The question here is the strain along [010] under uniaxial stress at which the uniaxial stress of CoB (Pnma) comes to -6.39 GPa, within 0.80 GPa. It is answered by calculations with PBE in VASP. Calculations can be done at -2.4, -1.2, +1.2 and +2.4 % and at no other setting.

At +2.4 %, the first run gives 7.85 GPa. It is known that more stretching needs more tensile stress. With the current value too high, the search continues at +1.2 %, which yields 3.96 GPa. A straight line through the last two runs reaches the target at about -2.0 %. The nearest setting available is -2.4 %, which gives -8.18 GPa. The target is bracketed by the runs at -2.4 % and +1.2 %. A run at -1.2 %, in between, gives -4.08 GPa. The neighbouring settings -2.4 % and -1.2 % give results on either side of -6.39 GPa, but neither lies within the tolerance. The closer of the two is -2.4 %, with -8.18 GPa. A straight line between the two results reaches -6.39 GPa at about -1.9 %.